This search goes through 10 crystals that contain potassium, one at a time, until one shows a maximum zone-centre phonon frequency without LO shift of 211.75 cm⁻¹ within 30.00 cm⁻¹. Method: r2SCAN in VASP. Each candidate and its volume per atom, computed earlier:

```
candidate                 volume per atom (Å³)
KNbO3 (R3m)                               13.0
KMgH3 (cubic perovskite)                  12.7
K4HgAs2 (R-3m)                            38.1
KIn3Sb2Te2 (P-4m2)                        39.7
KMgAs (P4/nmm)                            26.7
K2PdAs2 (Cmcm)                            28.3
KMgBi (P4/nmm)                            33.6
K2PdF6 (Fm-3m)                            15.2
KNaSe (half-Heusler)                      32.4
KAs4BrO6 (P6/mmm)                         18.1
```

The choice follows earlier results for crystals that contain potassium: those with a larger volume per atom mostly have a lower maximum zone-centre phonon frequency without LO shift.

KAs4BrO6 is calculated first and gives 813.07 cm⁻¹.

That is too high, so the next candidate should have a larger volume per atom: K4HgAs2, with 38.1 Å³, which gives 228.60 cm⁻¹.

Found after two runs: this crystal is within the tolerance of the target value.